This search varies the strain along [0001] under uniaxial stress for GaInSbP (R3m). The target is a volume per atom of 28.26 Å³, give or take 0.01 Å³. The calculations use SevenNet-l3i5 in SevenNet. The settings available for runs are 0, +0.75, +1.5 and +2.25 %, and no others.

We start at 0 %. The result is 28.22 Å³. So far the result is too low. Since stretching a crystal usually gives it more volume, the next run uses +1.5 %. The result is 28.36 Å³. The last two runs, joined by a straight line, hit the target near +0.43 %. The closest available setting is +0.75 %, which gives 28.29 Å³. No setting meets the target. The results for the neighbours 0 % and +0.75 % bracket 28.26 Å³, but both miss the tolerance. The nearest is +0.75 %, at 28.29 Å³. Linear interpolation puts the target near +0.43 %.